Finding the share of Ti replaced by Hf that gives TiN (rock salt) the entropy at 298 K we want

We want the share of Ti replaced by Hf at which the entropy at 298 K of TiN (rock salt) reaches 19.4 J/(K·mol of atoms), within 0.4 J/(K·mol of atoms), and we find it with PET-OMAD-S calculations in UPET. Here the calculations cover 0, 25, 50, 75 and 100 % and no other settings.

The first run, at 75 %, gives 20.6 J/(K·mol of atoms).
That is too high, and one run doesn't tell us which way to go, so we try 50 % next, which gives 19.2 J/(K·mol of atoms).
That is within the tolerance, so we stop here after two runs.
We can interpolate between the runs to find where exactly 19.4 J/(K·mol of atoms) falls: at about 53.6 %.